**Which of the crystals of three elements meets a target band gap?**

Which of 15 crystals of three elements has a band gap of 1.003 eV, within 0.100 eV? To answer this, the band gap is calculated candidate by candidate at the r2SCANh level using VASP. Prior to these calculations, all structures were relaxed using HSE06.

For each candidate, the mean atomic mass is available in advance and is shown below.

| candidate | structure | mean atomic mass (u) |
|---|---|---|
| MgPbP2 | I-42d | 73.4 |
| MgBe2P2 | P-3m1 | 20.9 |
| AlAgSe2 | I-42d | 73.2 |
| ScInS2 | R3m | 56.0 |
| GePb3Te4 | R3m | 150.6 |
| ScAuSe2 | R-3m | 100.0 |
| CuSbS2 | Pnma | 62.4 |
| InAgSe2 | I-42d | 95.2 |
| Si3Sn3N8 | Pm | 39.5 |
| Ru4Si3Ge | R3 | 70.1 |
| BaSiF6 | R-3m | 34.9 |
| KNbO3 | P4mm | 36.0 |
| Si2Bi2O7 | Fd-3m | 53.3 |
| TiZnO3 | I4/mcm | 32.2 |
| VAgO3 | R-3 | 41.4 |

Earlier results for crystals of three elements indicate that those with a higher mean atomic mass mostly have a smaller band gap, and this trend guides the choice of candidates. CuSbS2 is calculated first and gives 1.631 eV. As this exceeds the target, a crystal with a higher mean atomic mass is chosen next: AlAgSe2, with 73.2 u, which gives 2.381 eV. With AlAgSe2, the result diverges from the target despite the rule of thumb, suggesting that factors other than the mean atomic mass also play a role. The search goes on. Since the result lies above the target, the next candidate should have a higher mean atomic mass. The choice is InAgSe2 (95.2 u), giving 0.993 eV. Agreement with 1.003 eV is achieved within the tolerance, identifying this crystal as the one sought.